## Adjusting the pressure to bring SiS2 (P3_221) to a target lattice parameter c

At what pressure does the lattice parameter c of SiS2 (P3_221) reach 6.6919 Å, within 0.0070 Å? To be settled by r2SCAN-L calculations in VASP 6.6.1. Calculations are limited to the settings 0, 1.5, 3 and 4.5 GPa.

Run 1, at 0 GPa, gives 6.7833 Å. As the value is too high and pressure usually shortens the lattice parameters, the search moves to 1.5 GPa. This gives 6.7327 Å. Drawing a straight line through the last two points puts the target near 2.7 GPa. The closest setting on offer is 3 GPa. Result: 6.6872 Å. Result at 3 GPa is 6.6872 Å, which is within tolerance. Stopping here, three runs in all.